Here the search is over 8 crystals that contain silver for a net spin moment per atom of 0.25 μB, allowing 0.02 μB. The calculations are done one at a time with r2SCAN in VASP. For the structures themselves, a relaxation with PBE was done first, and these calculations start from it.

The density of states near the Fermi level values below come from earlier calculations, one for each candidate.

<table>
<tr><th>candidate</th><th>structure</th><th>DOS within 0.2 eV of the Fermi level (states/eV per atom)</th></tr>
<tr><td>Cd3CoAgAu3</td><td>P4mm</td><td>0.29</td></tr>
<tr><td>TiAg2PbO4</td><td>I-4m2</td><td>0.23</td></tr>
<tr><td>Co2AgRh</td><td>P3m1</td><td>0.71</td></tr>
<tr><td>Cd3CoAgRu3</td><td>P4mm</td><td>0.66</td></tr>
<tr><td>Mn2Al4NiAg</td><td>Pmmm</td><td>0.45</td></tr>
<tr><td>CoNi3Ag2Sn2</td><td>Pm</td><td>0.56</td></tr>
<tr><td>Co2Cu2Ag</td><td>R3m</td><td>0.55</td></tr>
<tr><td>Cd3CoAgPt3</td><td>P4mm</td><td>0.39</td></tr>
</table>

Earlier results show that, for crystals that contain silver, those with a higher density of states near the Fermi level mostly have a larger net spin moment per atom. The choice of candidates follows this. Starting with Co2AgRh, the calculated net spin moment per atom is 1.08 μB. Since the result is too high, I moved to a crystal with a lower density of states near the Fermi level, namely Cd3CoAgAu3 (0.29 states/eV per atom), which gives 0.24 μB. So this is the one, and the search ends after two runs.